## Selecting from crystals that contain aluminium by formation energy

The search covers 16 crystals that contain aluminium and looks for a formation energy of -3.43 eV/atom, allowing 0.10 eV/atom. Candidates are calculated singly with r2SCAN, using VASP 6.6.1.

The table below lists the mean nearest-neighbour distance of each candidate, as known from earlier calculations.

| candidate | mean nearest-neighbour distance (Å) |
|---|---|
| AlAsO4 (P3_121) | 1.693 |
| CaAl2SnO6 (R32) | 1.936 |
| Li2Al3Ag3 (Pmmn) | 2.725 |
| NbAl9W2 (P-1) | 2.651 |
| YAlO3 (Cm) | 1.937 |
| YSc2AlN4 (Pmm2) | 2.207 |
| RbAlF4 (P4/mbm) | 1.977 |
| Zr3Hf3AlSn (R-3) | 2.831 |
| Al3InAg4Te8 (C2) | 2.684 |
| La3Al2FeO9 (Cmmm) | 2.042 |
| Ga3AlN4 (Cm) | 1.919 |
| NaHf2AlO6 (P4/mmm) | 2.144 |
| AlGa4InSb6 (P3m1) | 2.678 |
| Al2B6AsP7 (P3m1) | 2.034 |
| Al4AsP3 (R3m) | 2.378 |
| AlInAg2Se4 (Pm) | 2.465 |

In earlier results for crystals that contain aluminium, crystals whose mean nearest-neighbour distance is larger mostly have a formation energy that is higher, which serves as a guide for the selection. For Zr3Hf3AlSn, the first crystal calculated, the formation energy is -0.26 eV/atom. With the last result too high, YAlO3 is chosen next for its smaller mean nearest-neighbour distance of 1.937 Å. Its calculation gives -3.38 eV/atom. The result matches the target of -3.43 eV/atom within the tolerance, so the search stops with this crystal.